Target: a minimum direct gap of 3.572 eV for Mg2ZnCdO4 (R-3m), within 0.020 eV, to be reached by adjusting the pressure. Runs use HSE06 in VASP 6.6.1. Structures were relaxed beforehand with r2SCAN. Calculations are available at 0, 5, 10 and 15 GPa and at no other settings.

The first run, at 0 GPa, gives 3.415 eV.

Since the first run was at the end of the range and already came out too low, the search can move in one direction only. 5 GPa gives 3.569 eV. Close enough to 3.572 eV, and the search stops here.